**Finding a crystal with a given minimum optical phonon frequency among crystals of space group Cm**

The search covers 13 crystals of space group Cm. Sought: a minimum optical phonon frequency of 65.0 cm⁻¹ within 1.0 cm⁻¹, calculated with Stillinger-Weber in LAMMPS, one candidate per run.

Volume per atom of each candidate, from earlier calculations:

```
candidate   volume per atom (Å³)
ZnCd3HgS5                   23.8
Hg6Te3SeS2                  29.6
ZnCd3HgSe5                  26.7
Zn5Te3Se2                   26.1
Zn5HgSe2S4                  21.8
Zn2Cd2HgS5                  22.8
Zn5HgTe6                    29.2
ZnCd2Te3                    32.0
ZnHgSe2                     25.3
Zn6TeSe3S2                  22.8
ZnCdHgS3                    23.1
Cd6Te3SeS2                  29.6
Hg5Te4Se                    32.5
```

Guide for the search: in crystals of space group Cm, earlier results pair a larger volume per atom mostly with a lower minimum optical phonon frequency. First candidate: ZnCd3HgSe5, with a minimum optical phonon frequency of 52.9 cm⁻¹. Since the value is below the target, ZnCdHgS3 follows, with its smaller volume per atom of 23.1 Å³. It gives 80.5 cm⁻¹. The last two results, joined by a straight line, place the target near a volume per atom of 25.1 Å³. Of the remaining candidates, ZnHgSe2 (25.3 Å³) is closest. Result 51.2 cm⁻¹. A straight line through the last two results puts the target at a volume per atom of about 24.3 Å³. Nearest among those left: ZnCd3HgS5 (23.8 Å³), giving 65.0 cm⁻¹. This crystal meets the target within tolerance, found after four runs. End of search.